### Searching crystals of space group I4/mmm for a target heat capacity at 300 K

This search asks which of 9 crystals of space group I4/mmm has a heat capacity at 300 K of 24.65 J/(K·mol of atoms) to within 0.20 J/(K·mol of atoms). Candidates are calculated one by one with PET-OMAD-S, using UPET 0.3.1.

From earlier calculations, the candidates have the following volumes per atom.

| candidate | volume per atom (Å³) |
|---|---|
| TiH2 | 7.0 |
| Ti4Al3Cu | 15.2 |
| ZrCo2Si2 | 13.1 |
| YOs2Si2 | 16.4 |
| Sc3InN4 | 11.5 |
| InAu2 | 18.7 |
| Hf2Cu | 18.2 |
| CaCo2Ge2 | 15.6 |
| VSi2 | 12.5 |

For crystals of space group I4/mmm, earlier results suggest that the volume per atom and the heat capacity at 300 K tend to rise together. That helps in choosing which candidate to try.

For Sc3InN4, the first candidate, the heat capacity at 300 K is 19.87 J/(K·mol of atoms).

Too low, so we pick a larger volume per atom. For Ti4Al3Cu, with 15.2 Å³, we get 23.08 J/(K·mol of atoms).

A straight line through the last two points reaches the target at a volume per atom near 17.0 Å³. The best match left is YOs2Si2, with a volume per atom of 16.4 Å³, which gives 22.49 J/(K·mol of atoms).

With YOs2Si2, we moved away from the target, which the rule of thumb did not predict. The volume per atom alone does not decide the outcome. The search continues. We need a higher value, so we choose Hf2Cu with its larger volume per atom of 18.2 Å³. It gives 24.72 J/(K·mol of atoms).

This crystal meets the target of 24.65 J/(K·mol of atoms), so the search stops after four runs.